## Searching crystals that contain magnesium for a target effective electron mass

Using CP2K 2026.2 with LDA, we go through 9 crystals that contain magnesium, one at a time, to find an effective electron mass of 0.492 mₑ within 0.009 mₑ.

Earlier calculations give the band gap of each candidate, listed below.

```
candidate           structure  band gap (eV)
MgSnO3                    R-3           2.88
MgHgS2                    R3m           0.57
KMgF3        cubic perovskite           7.27
Mg5Se2S3                  R3m           2.41
MgScGaSnN4                 Pm           1.44
MgS                 rock salt           2.48
MgZn2CdSeS3                Cm           1.52
Mg2Zn2CdO5                 Cm           1.01
MgZnHgS3                 P3m1           0.73
```

In earlier results for crystals that contain magnesium, band gap and effective electron mass mostly rise together: a larger band gap tends to mean a larger effective electron mass.

The search begins with MgZnHgS3, which gives 0.106 mₑ. With the result below the target, the next choice is KMgF3, which has a larger band gap of 7.27 eV. Its result is 0.492 mₑ. This crystal is the one we were looking for, and the search stops here.